I look for the biaxial strain in the (010) plane that gives HfSn3O8 (Pmmm) a band gap of 2.87 eV, within 0.04 eV. Method: HSE06@PBE, run in GPAW. Before computing the values, I relaxed the structures with PBEsol. I can only run the calculation at 0, +1.5, +3 and +4.5 %.

I begin with +4.5 % and get 2.58 eV. I started at one end of the available settings and the value was too low. Every remaining setting lies on one side. With +3 % the value is 2.85 eV. That is within the tolerance, so I stop here.